Sought is the one among 14 crystals of four elements whose volume per atom equals 10.37 Å³ within 0.80 Å³. Each candidate is calculated in turn with SevenNet-0 using SevenNet. Known values of mean atomic mass for all candidates:

```
candidate   structure  mean atomic mass (u)
HfTa2NbO8        Pmmm                    63
SrCaRu2O6        Amm2                    43
Cs2AgSbCl6      Fm-3m                    71
ScGaHgO4          R3m                    54
In8Cu2AgAu       P422                   113
Ba2LaNbO6        C2/m                    60
Ba2NbInO6      P4/mmm                    58
Sr3HfTiO7        I4mm                    50
Cd2CuGeO4          Cm                    53
SiGeSn2O8          C2                    39
Sc2AlInN4      P4/mmm                    36
YAl2GaO6           R3                    31
Al3InSb2P2        R3m                    63
GaInTeS2         Imm2                    75
```

Since earlier results for crystals of four elements show a larger volume per atom mostly where the mean atomic mass is higher, the candidates are chosen with this in mind.

The first candidate is Ba2LaNbO6, with a volume per atom of 16.68 Å³. This is too high, so a crystal with a lower mean atomic mass comes next: SrCaRu2O6, whose mean atomic mass is 43 u. It gives 12.00 Å³. According to a straight line through the last two results, the target corresponds to a mean atomic mass near 37 u. Sc2AlInN4, whose mean atomic mass of 36 u is closest among those left, yields 11.30 Å³. Too high. Moving to a lower mean atomic mass, the next choice is YAl2GaO6 (31 u), which yields 10.35 Å³. That is close enough to 10.37 Å³, so the search stops after four runs.